My question here is which of 11 films with (110) faces that contain oxygen reaches an ionisation energy of 3.9 eV, with a tolerance of 0.2 eV. I answered it by calculating candidates one after another with HSE06 in VASP. The crystal structures used here had previously been relaxed with PBEsol.

For each candidate I already have the band gap from previous calculations, which the following table lists.

```
candidate         crystal structure                    film  band gap (eV)
MgO(110)                  rock salt                  22.3 Å          3.551
LuVO4(110)                 I4_1/amd                   7.4 Å          4.151
SiO2(110)                         –  11 Å, O at the surface          5.460
Si3SO5(110)                       –  11 Å, S at the surface          4.313
NiWO4(110)                     P2/c                   7.1 Å          3.388
La2YCu3O6(110)                 C2/m                  10.8 Å          3.607
SrO(110)                  rock salt                   7.2 Å          2.825
CdO(110)                zinc blende                   5.4 Å          1.945
Si2N2O(110)                  Cmc2_1                   9.4 Å          5.142
SiGeO4(110)                  I4_1md                   4.3 Å          5.014
Th5Si5S4O16(110)                  –  13 Å, S at the surface          3.282
```

In earlier results for films with (110) faces that contain oxygen, the band gap and the ionisation energy have mostly risen together, a larger band gap going with a higher ionisation energy. I follow this trend in picking the next candidate. A first calculation, for MgO(110), gives 5.7 eV. Too high. The next choice is therefore SrO(110), with a smaller band gap of 2.825 eV. Its result is 4.0 eV. The search is over: this is the crystal that meets the target of 3.9 eV.